### Worked example: a target longitudinal speed of sound among crystals that contain aluminium

Among 15 crystals that contain aluminium, we seek a longitudinal speed of sound of 5.27 km/s, within 0.10 km/s. Each trial is one MACE-MPA-0 calculation in MACE. The table below lists the mean atomic mass of each candidate, known in advance.

| candidate | mean atomic mass (u) |
|---|---|
| Sc2Al4FeGe2 (I4/mmm) | 44.33 |
| AlInCd2O5 (P6_3/mmc) | 49.62 |
| AlFe2Cu (Pmmm) | 50.55 |
| ScAl2N3 (Cc) | 23.49 |
| Al3GaInAs2P3 (Pm) | 50.83 |
| Al2CoRu (P4mm) | 53.49 |
| LuAl2InO6 (R3) | 43.97 |
| AlCoNi (P3m1) | 48.20 |
| Al2Pt (antifluorite) | 83.01 |
| LaLu2AlO6 (Pmn2_1) | 61.18 |
| Al5CoIr (Cm) | 55.15 |
| AlInAg2O4 (P-31m) | 52.69 |
| Al2In2Sb2PN (P3m1) | 71.51 |
| AlInBi2 (R-3m) | 139.94 |
| NbAl6W (Cmmm) | 54.83 |

Guide: in earlier results for crystals that contain aluminium, the longitudinal speed of sound is mostly lower where the mean atomic mass is higher.

1. Candidate 1 is NbAl6W, which gives 6.91 km/s.
2. This is too high, so a crystal with a higher mean atomic mass comes next: Al2Pt, with a mean atomic mass of 83.01 u. It gives 4.59 km/s.
3. The last two results, on a straight line, meet the target at a mean atomic mass of about 74.75 u. Nearest among those left: Al2In2Sb2PN, 71.51 u, giving 4.34 km/s.
4. The result for Al2In2Sb2PN moved away from the target, against the rule of thumb, so mean atomic mass is not all that counts. The search goes on. To bring the value up, we choose a lower mean atomic mass. Al5CoIr has 55.15 u and gives 5.25 km/s.

Al5CoIr gives 5.25 km/s, close enough to 5.27 km/s. Four runs were needed.